Using VASP with PBEsol, several runs were made to find the strain along [001] under uniaxial stress at which NaLiCu2Se2 (P4mm) has a volume per atom of 17.6 Å³, allowing a difference of 0.1 Å³. No settings other than -3, -1.5, 0, +1.5 and +3 % can be used in the calculations.

At +1.5 %, the first calculation gives 17.4 Å³.
The current result is too low. From physics it is known that stretching a crystal usually gives it more volume. Following this, the next run used +3 % and gave 17.6 Å³.
The result is within the tolerance, so the search is complete after two runs.